# Finding the biaxial strain in the (0001) plane that gives GaIn6Sb7 (R3m) the wanted in-plane stress

For GaIn6Sb7 (R3m), we search for the biaxial strain in the (0001) plane that gives an in-plane stress of -0.59 GPa, within 0.10 GPa. Each run uses PET-OMAD-S in UPET 0.3.1. We can run the calculations only at -1.6, -0.8, +0.8 and +1.6 %.

Our first run uses -1.6 % and returns -1.33 GPa.
The current value is too low. Physics tells us that more stretching needs more tensile stress. On that basis we pick -0.8 % next and get -0.65 GPa.
This lies within the tolerance, so the search stops here after two runs.